For Li2Te (antifluorite), we look for the pressure that brings the band gap to 2.16 eV, allowing a tolerance of 0.01 eV. Each run is a WC calculation in FLEUR. We take the crystal structures as relaxed earlier with PBEsol. Only the following settings can be computed: 0, 2, 4 and 6 GPa.

We start with 0 GPa and obtain 2.33 eV. Too high at the first, end-of-range setting. That leaves settings on one side only. The next, 2 GPa, gives 2.25 eV. A linear estimate from the last two runs points to about 4.2 GPa. The nearest setting we can use is 4 GPa, and it gives 2.16 eV. That lies close enough to the target of 2.16 eV, and the search is complete after three runs.